The aim is to find, among 11 crystals of space group P3m1, one with an effective electron mass of 0.41 mₑ, within 0.01 mₑ. Candidates are calculated one after the other with HSE06 in VASP.

Earlier calculations give the minimum direct gap of each candidate:

```
candidate    minimum direct gap (eV)
HgPbSeS                         1.33
SrGaSiH                         1.76
ZnHgSeS                         1.23
Al5InP6                         2.49
Zr2HfSiC4                       1.68
MgHg2Te3                        0.59
CdHgSeS                         0.78
MgZn2BeTe4                      2.59
Al3Ga2InSb6                     0.62
Mg2ZnCdO4                       2.27
CaMg2AsP                        2.81
```

For crystals of space group P3m1, earlier results link a larger minimum direct gap to a larger effective electron mass in most cases. Candidates are chosen with this in mind. The calculation for CdHgSeS comes first and yields 0.08 mₑ. Too low. A crystal with a larger minimum direct gap is chosen, Al5InP6 (2.49 eV), and gives 0.40 mₑ. With this result inside the tolerance, the crystal is identified and the search is complete after two runs.